Here the task is to find which biaxial strain in the (001) plane gives Sr2Sb2S3O2 (C2/m) a volume per atom of 22.591 Å³, within 0.080 Å³, and BEEF-vdW calculations in VASP do the work. Now, runs can be done at -2.4, -1.2, 0, +1.2 and +2.4 %, but not at any other setting.

The first run is at −1.2 %, and it comes out at 22.423 Å³. The value so far is too low, and since stretching a crystal usually gives it more volume, the next setting to try is +1.2 %, which gives 23.214 Å³.

The target is somewhere between −1.2 % and +1.2 %. We pick 0 %, which lies between them, and that gives 22.815 Å³. So −1.2 % and 0 % sit next to each other in the list of settings, and the target, 22.591 Å³, falls between their results, yet neither is close enough. The best we can do is −1.2 %, which gives 22.423 Å³. Drawing a straight line between the two results, the target would be reached at about −0.7 %.

Below, the runs we just went through are gathered into a single table, kept in the order they were done.

```
strain (%)  volume per atom (Å³)
−1.2                      22.423
1.2                       23.214
0                         22.815
```